## Picking a crystal by its minimum direct gap from crystals that contain antimony

I look among 12 crystals that contain antimony for one with a minimum direct gap of 1.147 eV, within 0.100 eV. Each candidate is calculated separately with r2SCAN in the unnamed code. Here is the mean nearest-neighbour distance of each candidate, as known from previous calculations.

```json
[
  {"candidate": "Ba2LaSbO6 (R-3)", "mean nearest-neighbour distance (Å)": 2.1917},
  {"candidate": "Cd2Sb2O7 (C2/m)", "mean nearest-neighbour distance (Å)": 1.9522},
  {"candidate": "Ga3SbAs2 (Pm)", "mean nearest-neighbour distance (Å)": 2.4804},
  {"candidate": "AlSb (P4_2/mnm)", "mean nearest-neighbour distance (Å)": 2.6607},
  {"candidate": "LaSbO4 (Pbcn)", "mean nearest-neighbour distance (Å)": 2.0420},
  {"candidate": "Ga5Sb2As3 (Imm2)", "mean nearest-neighbour distance (Å)": 2.4887},
  {"candidate": "Na3Sb (P6_3/mmc)", "mean nearest-neighbour distance (Å)": 3.1169},
  {"candidate": "Al5Sb4As (I-4)", "mean nearest-neighbour distance (Å)": 2.5748},
  {"candidate": "Al3Ga2InSb6 (Pm)", "mean nearest-neighbour distance (Å)": 2.6738},
  {"candidate": "Al2InSb3 (Cm)", "mean nearest-neighbour distance (Å)": 2.6941},
  {"candidate": "Sr2GaSbO6 (P4/mmm)", "mean nearest-neighbour distance (Å)": 2.0909},
  {"candidate": "NaCdSb (Pnma)", "mean nearest-neighbour distance (Å)": 2.9968}
]
```

To pick candidates, I rely on what earlier results show for crystals that contain antimony: those with a larger mean nearest-neighbour distance mostly have a smaller minimum direct gap.

1. Starting with NaCdSb, I find 0.431 eV.
2. Since the value is too low, I move to Al2InSb3, whose mean nearest-neighbour distance is smaller at 2.6941 Å. The result is 1.207 eV.

With this result I have found the crystal I was looking for.